Among 9 crystals of space group C2/m that contain oxygen, we look for a crystal whose density equals 6.01 g/cm³ within 0.10 g/cm³. Each candidate is calculated in turn with optB88-vdW in SIESTA. For every candidate, the mean atomic mass is already known and appears in the following table.

```
candidate  mean atomic mass (u)
Sr2HfPbO6                    66
Sr2HfTiO6                    50
LaYO3                        55
Mg3ZnO4                      25
YScO3                        36
HfW3O8                       72
InCu7O4                      52
CdSnO3                       56
Ti2NbMoO8                    34
```

For crystals of space group C2/m that contain oxygen, earlier results link a higher mean atomic mass to a higher density in most cases, which directs the search.

For Sr2HfPbO6, the first candidate, we obtain a density of 7.44 g/cm³. Being above the target, this points to a crystal with a lower mean atomic mass, and LaYO3, at 55 u, yields 6.01 g/cm³. This crystal meets the requirement, and no further candidates need checking.